Task: find the biaxial strain in the (001) plane at which VRuO4 (Cmmm) has a density of 6.07 g/cm³, give or take 0.01 g/cm³. Each run uses PBEsol in VASP 6.6.1. We can only run the calculations at -1, -0.5, 0, +0.5 and +1 %.

To begin, we take 0 %. This yields 6.04 g/cm³.

So far the value is too low. Since stretching a crystal usually lowers its density, the search moves to -0.5 %. The result is 6.07 g/cm³.

That is close enough to 6.07 g/cm³. The search stops after two runs.